**Lattice parameter a of TiCoCu2 (P4mm) as a function of pressure**

We look for the pressure at which TiCoCu2 (P4mm) has a lattice parameter a of 3.0171 Å, within 0.0020 Å. The runs use PET-OMAD-S in UPET 0.3.1. Runs can be carried out at 0, 1.5, 3, 4.5 and 6 GPa and at no other setting.

Starting at 0 GPa gives 3.0343 Å.

The last result is too high, and pressure usually shortens the lattice parameters. Accordingly, 3 GPa is tried next. It yields 3.0167 Å.

The result lies within the tolerance, and the search stops here, after two runs.